# Finding a target Debye temperature among crystals that contain tantalum

Among 12 crystals that contain tantalum, the search looks for one with a Debye temperature of 256 K (within 10 K). Each candidate is calculated separately with PET-OMat-S in UPET 0.3.1. Each candidate's mean atomic mass was available from the start and is listed below.

```
candidate    structure  mean atomic mass (u)
Li2TaCo3O8        R-3m                    36
TaNi6Si3Ge3      P-6m2                    64
TaNbN2              Pm                    75
Ta8Ni3Pt          Ibam                   152
ScTaGa2         Pmn2_1                    91
TaW          CsCl type                   182
Ta2WMoN4         P-6m2                    87
Hf2TaW2C5         C2/m                    97
HfTa4W2C7          R3m                    97
TaCu2Ru         P4/mmm                   102
Ta4Nb2N3            Cm                   106
TaCo5             C2/m                    79
```

Within crystals that contain tantalum, previous results show an opposite trend between the two properties: as the mean atomic mass increases, the Debye temperature mostly decreases. The next candidate is chosen with this in mind.

First, TaNi6Si3Ge3 is calculated. Its Debye temperature is 425 K. The last result is too high, so a crystal with a higher mean atomic mass is next: Ta4Nb2N3, whose mean atomic mass is 106 u. It gives 415 K. Too high, so the next choice is Ta8Ni3Pt, whose mean atomic mass is higher (152 u). The result is 298 K. Drawing a straight line through the last two points gives a mean atomic mass of roughly 169 u for the target, and the nearest remaining candidate, TaW (182 u), yields 251 K. With this result the search is complete. It took four runs in total.